Finding the pressure that gives Ba4Zr3TiO12 (P4/mmm) a target lattice parameter c

We look for the pressure at which Ba4Zr3TiO12 (P4/mmm) has a lattice parameter c of 16.2975 Å, within 0.0100 Å, using PET-MAD-S 1.6 calculations in UPET 0.3.1. Calculations are available only at the following settings: 0, 2, 4, 6 and 8 GPa.

A first calculation at 6 GPa yields 16.3569 Å. The value so far is too high. Since pressure usually shortens the lattice parameters, the next run moves to 8 GPa, which gives 16.2989 Å. That falls within the tolerance, which ends the search. It took two runs in total.